We look for the pressure at which LiZnAs (half-Heusler) has a change in volume per atom of −11.8 %, within 0.5 %, using PBEsol+D3 calculations in SIESTA. Calculations are available only at the following settings: 4, 8, 12 and 16 GPa.

The search begins at 8 GPa, with a result of −8.8 %. This is too high, and one run does not show which way to go. A second run at 12 GPa gives −12.1 %. That falls within the tolerance, which ends the search. It took two runs in total. An interpolation between the runs gives about 11.64 GPa for exactly −11.8 %.